Calculations with PBEsol in ABINIT 10.8.3 are used to find out which biaxial strain in its plane brings the mean nearest-neighbour distance of GaTe (single layer) to 2.554 Å, to within 0.002 Å. No settings other than -2.4, -1.2, 0, +1.2 and +2.4 % can be used in the calculations.

At 0 %, the first calculation gives 2.546 Å.

At this stage the value is too low. Since stretching a crystal usually moves its atoms apart, the search moved to +1.2 %, and the calculation there gave 2.554 Å.

This is within the tolerance of the target, so the search ends here.